At which biaxial strain in the (0001) plane does the mean nearest-neighbour distance of CaMgC2O6 (R-3) reach 1.4697 Å, within 0.0005 Å? This is answered with PBEsol calculations in VASP. Runs are available only at -3, -2, -1 and 0 %.

Run 1 at 0 % yields 1.4796 Å. Stretching a crystal usually moves its atoms apart. With the value too high, the next run uses −1 % and gives 1.4761 Å.

The last two runs, joined by a straight line, put the target near −2.8 %. The run at −3 %, the closest setting available, gives 1.4697 Å. The target is 1.4697 Å, and this result is within tolerance. The search ends after three runs.

The table gives every run in chronological order.

| strain (%) | mean nearest-neighbour distance (Å) |
|---|---|
| 0 | 1.4796 |
| −1 | 1.4761 |
| −3 | 1.4697 |